Which of 15 crystals that contain lead has a minimum direct gap of 1.573 eV, within 0.100 eV? We calculate minimum direct gap for one candidate at a time, at the r2SCAN level with the unnamed plane-wave code. From earlier calculations, the formation energy of every candidate is already known and is given in the following table.

```
candidate           formation energy (eV/atom)
Zr2Pb3O7 (I4/mmm)                        −2.38
ScPb2BiO6 (Fm-3m)                        −1.74
Ti3Pb2O8 (C2/m)                          −2.71
GePb3O4 (I4mm)                           −1.21
Pb4TeS3 (R-3m)                           −0.63
CaTi2PbO6 (P4mm)                         −2.97
CdPbSeS (Pmm2)                           −0.58
RbPb2AsBr2 (P-6m2)                       −1.01
SrHf2PbO6 (P4/mmm)                       −3.17
Tl2PbO3 (Cmcm)                           −0.75
Zr2ZnPbS6 (Pmm2)                         −1.23
Zn2Pb3Te4Se (C2/m)                       −0.43
Pb5Te2Se2S (R3m)                         −0.60
In2Pb3O6 (I4/mmm)                        −1.28
ZnPbTeSe (P3m1)                          −0.48
```

Earlier results for crystals that contain lead indicate that those with a higher formation energy mostly have a smaller minimum direct gap, which is used to guide the search.

For Zr2Pb3O7, the first candidate, the calculated minimum direct gap is 2.469 eV.

A higher formation energy is needed, and ScPb2BiO6 (−1.74 eV/atom) is calculated next, returning 2.551 eV.

Against expectation, ScPb2BiO6 moves the result away from the target, so more than formation energy is at work. The search proceeds. Next is Tl2PbO3, whose formation energy of −0.75 eV/atom is higher. Its result is 0.437 eV.

From a straight line through the two latest points, the target lies near a formation energy of −1.28 eV/atom. We calculate In2Pb3O6, at −1.28 eV/atom, and obtain 1.627 eV.

With a result of 1.627 eV, In2Pb3O6 reaches the target of 1.573 eV in four runs.